The question is this. Which of 16 crystals that contain tin has a density of 5.34 g/cm³, within 0.20 g/cm³? The density is calculated for one candidate at a time, with PBE+D3(BJ) in the unnamed plane-wave code.

Each candidate is listed with its mean atomic mass, which is known beforehand.

```
candidate            mean atomic mass (u)
Sn3Se5S (Cm)                        87.01
Hf3Sn3Te4Se2S6 (P3)                 97.35
Sn3Se2S4 (P-3m1)                    71.37
SnPbO2 (P2_1/m)                     89.48
Ti3Si4SnS16 (I-4m2)                 36.98
CdSnO2 (Pm)                         65.78
Sn4Se3S5 (Cm)                       72.67
ZnSn3O4 (Fmm2)                      60.69
TiVSnS6 (Cm)                        45.54
ZrHfSn4Se4S8 (Cm)                   73.16
TaSnTe2Se2 (Cm)                    118.80
TiSi2SnS8 (P-42m)                   39.94
Mo3SnS8 (Imm2)                      55.25
NbVSnS6 (Cm)                        50.55
Nb3SnS8 (Imm2)                      54.49
TiSnSe2S2 (Pm)                      64.77
```

Among crystals that contain tin, a higher mean atomic mass mostly goes with a higher density. We use this to guide the search.

First, TiSi2SnS8 is calculated. Its density is 3.00 g/cm³. Too low. We move to a higher mean atomic mass and select ZrHfSn4Se4S8, with 73.16 u. There the value is 5.24 g/cm³. This crystal meets the requirement, and the search ends.